At what pressure does the mean nearest-neighbour distance of AlIn4Sb5 (Imm2) reach 2.762 Å, within 0.002 Å? Calculations with PBEsol in VASP 6.6.1 answer this question. Only the settings 0, 0.5, 1, 1.5 and 2 GPa can be computed.

The first run, at 1 GPa, gives 2.741 Å. The value so far is too low. It is known that pressure usually brings the atoms closer together. The next setting is therefore 0.5 GPa, on the side this points to. It gives 2.751 Å. By a linear estimate, the target lies at about -0.05 GPa. The closest setting we can use is 0 GPa, which gives 2.761 Å. This lies within the tolerance. The search ends here.